The question: which of 11 crystals that contain iron has a formation energy of -1.5134 eV/atom, within 0.0700 eV/atom? The formation energy is calculated with PBEsol in VASP 6.6.1, one candidate at a time. Earlier calculations give the mean nearest-neighbour distance of each candidate. The table lists these values.

```
candidate,structure,mean nearest-neighbour distance (Å)
SrFePbBiO6,F-43m,2.10
VBeFe2,Heusler,2.35
ZnCrFeHg,P4mm,2.61
FeCoNi5Pd,P4/mmm,2.46
Ba2Fe2H2Se2O,I4/mmm,2.43
Fe2CoNi,P3m1,2.36
FeNi3,C2/m,2.46
Fe3Pd,Fm-3m,2.52
NbFeO4,I-4m2,1.96
MnFe6PdPt2,P4mm,2.52
Mn2FeCo5,I4/mmm,2.43
```

Earlier results for crystals that contain iron show a trend. Those with a larger mean nearest-neighbour distance mostly have a higher formation energy. We use this to guide the choice. Starting with NbFeO4, we obtain -2.1252 eV/atom. Below the target, so we move to a larger mean nearest-neighbour distance. SrFePbBiO6 (2.10 Å) yields -1.5188 eV/atom. The target was -1.5134 eV/atom. This crystal meets it, so the search stops here.